This report tracks a search for the strain along [100] under uniaxial stress that brings the volume per atom of Al3Ni2Pt (Fmm2) to 13.18 Å³ within 0.02 Å³, using r2SCAN in VASP 6.6.1. At present, runs can be done only at -2.4, -1.2, 0, +1.2 and +2.4 %.

Run 1 at 0 % gives 13.34 Å³.

It is known that stretching a crystal usually gives it more volume. With the value too high, the next setting is -1.2 %, and it gives 13.27 Å³.

A straight line through the last two runs reaches the target at about -2.7 %. The nearest available setting, -2.4 %, gives 13.19 Å³.

This is close enough to the target, and the search ends after three runs.